The question is at which thickness of a film with (11-20) faces the band gap of MgTe (wurtzite) comes to 2.619 eV to within 0.008 eV. It is answered by calculations with PBEsol in VASP. Calculations can be carried out at the following settings only: 6.8, 11.4, 16 and 20.5 Å.

The first run is made at 6.8 Å and gives 2.672 eV. The first run used an end setting of the range and its result was too high, so only settings on one side remain. The next is 16 Å, which gives 2.554 eV. The target therefore lies between the results at 6.8 Å and 16 Å, so the next run is at 11.4 Å, between the two. It gives 2.622 eV. The result agrees with the target of 2.619 eV to within the tolerance, so the search is complete after three runs.